Which of 11 crystals of space group Fm-3m that contain oxygen has a longitudinal speed of sound of 4.3 km/s, within 0.1 km/s? To find out, the longitudinal speed of sound was calculated for one candidate after another with SevenNet-l3i5 in SevenNet 0.13.0. The mean atomic mass of each candidate is already known and is listed in the table below.

```json
[
  {"candidate": "Sr2TiGeO6", "mean atomic mass (u)": 39.17},
  {"candidate": "LaLuAl2O6", "mean atomic mass (u)": 46.38},
  {"candidate": "SrCaSn2O6", "mean atomic mass (u)": 46.11},
  {"candidate": "La2AlFeO6", "mean atomic mass (u)": 45.66},
  {"candidate": "Ba2ZrNbO6", "mean atomic mass (u)": 55.48},
  {"candidate": "Sr2HfPbO6", "mean atomic mass (u)": 65.69},
  {"candidate": "Ba2TiPbO6", "mean atomic mass (u)": 62.57},
  {"candidate": "SrTi2PbO6", "mean atomic mass (u)": 48.65},
  {"candidate": "Sr2GePbO6", "mean atomic mass (u)": 55.11},
  {"candidate": "ZnRePb2O6", "mean atomic mass (u)": 76.20},
  {"candidate": "Ba2HfTiO6", "mean atomic mass (u)": 59.70}
]
```

Among crystals of space group Fm-3m that contain oxygen, previous results show that the longitudinal speed of sound is mostly lower where the mean atomic mass is higher, so the choice was guided by the mean atomic mass. The search started with Sr2GePbO6, giving a longitudinal speed of sound of 5.7 km/s. As this is too high, a crystal with a higher mean atomic mass was needed, and ZnRePb2O6, at 76.20 u, gives 4.3 km/s. This is close enough to 4.3 km/s to meet the tolerance, so this crystal is the one that was wanted.